# Finding the biaxial strain in the (001) plane that gives BaSrTi2O6 (Fm-3m) a chosen volume per atom

At which biaxial strain in the (001) plane does the volume per atom of BaSrTi2O6 (Fm-3m) reach 13.10 Å³, within 0.05 Å³? We answer this with PBE calculations in GPAW 26.7.0. The calculations cover only the settings 0, +1.5, +3 and +4.5 %.

We begin at +1.5 % and obtain 12.94 Å³. The value so far is too low. Since stretching a crystal usually gives it more volume, the next run moves to +4.5 %, which gives 13.49 Å³. A straight line through the last two runs reaches the target at about +2.4 %. The nearest available setting is +3 %, and it gives 13.21 Å³. The settings +1.5 % and +3 % are neighbours, and the target 13.10 Å³ lies between their results, yet neither result falls within the tolerance. The closer of the two is +3 %, with 13.21 Å³. A straight line between the two results reaches the target at about +2.4 %.